The task is to find the strain along [110] under uniaxial stress that brings the band gap of TaNbB2O8 (I-4m2) to 2.891 eV within 0.006 eV. I use PBEsol in SIESTA 5.4.2 for each run. All structures were first relaxed with LDA, and I used them as they were. Only the following settings can be computed: -1, 0, +1 and +2 %.

At 0 % I obtain 2.987 eV. This is too high, and one run does not tell me which way to go, so I try -1 %. It gives 3.015 eV. That moved away from the target. I turn back and run at +1 %, which gives 2.946 eV. I draw a straight line through the last two results. It meets the target near +2.6 %, so I run at +2 %, the closest setting, and get 2.894 eV. I am now within the tolerance of the target and stop after four runs.